## Finding the pressure that gives In2SeS (P3m1) the wanted lattice parameter a

Which pressure gives In2SeS (P3m1) a lattice parameter a of 3.8796 Å, within 0.0070 Å? Calculations with PBE+D3(BJ) in VASP settle this. The workflow accepts only 0, 1.5, 3 and 6 GPa as settings, so the answer has to come from this list.

Our first run uses 0 GPa and returns 3.9589 Å. So far the result is too high. We know that pressure usually shortens the lattice parameters, so the next run uses 1.5 GPa and gives 3.9169 Å. From the last two runs, a linear estimate gives about 2.8 GPa. The nearest setting we can use is 3 GPa, and it gives 3.8793 Å. That hits the target. The search ends at 3 GPa with 3.8793 Å, after three runs.